Determination of the strain along [1-100] under uniaxial stress at which WS2 (P6_3/mmc) attains a prescribed transverse strain

For WS2 (P6_3/mmc), the strain along [1-100] under uniaxial stress is sought at which the transverse strain equals −0.103 % within a tolerance of 0.030 %. The calculations are done with GFN1-xTB in tblite 0.8.0. A run may be performed at each of the settings -1.5, -0.75, +0.75 and +1.5 %, but at no other setting.

Starting at −0.75 %, the calculation gives 0.111 %. It is known that a crystal that is stretched in one direction usually shrinks across it. As the value so far is too high, the next setting lies on the side this indicates, and the run at +1.5 % gives −0.254 %. Taking the last two runs and assuming a straight line, the target is expected near +0.57 %. The nearest possible setting is +0.75 %, and it gives −0.118 %. This lies within the tolerance of the target value, and no further runs are needed.

All of the runs discussed above appear in the following table, in chronological order.

<table>
<tr><th>strain (%)</th><th>transverse strain (%)</th></tr>
<tr><td>−0.75</td><td>0.111</td></tr>
<tr><td>1.5</td><td>−0.254</td></tr>
<tr><td>0.75</td><td>−0.118</td></tr>
</table>